At what biaxial strain in the (010) plane does the minimum direct gap of TaVSb2O10 (Amm2) come to 1.31 eV, within 0.02 eV? To find out, we ran PBEsol calculations in VASP at several settings. Because runs can only be done at 0, +0.75, +1.5 and +2.25 %, the question has to be settled at one of these settings.

At +1.5 %, the first calculation yields 1.18 eV.

Since the value is too low and one point alone gives no direction, we try 0 % next, which yields 1.35 eV.

Since the results at 0 % and +1.5 % bracket the target, we try +0.75 %, which lies between them, and get 1.26 eV.

The target of 1.31 eV lies between the results for 0 % and +0.75 %, two neighbouring settings, and neither is close enough to count. The search therefore ends with 0 % as the closest setting, at 1.35 eV. Linear interpolation between the two results suggests the target would be reached at about +0.33 %.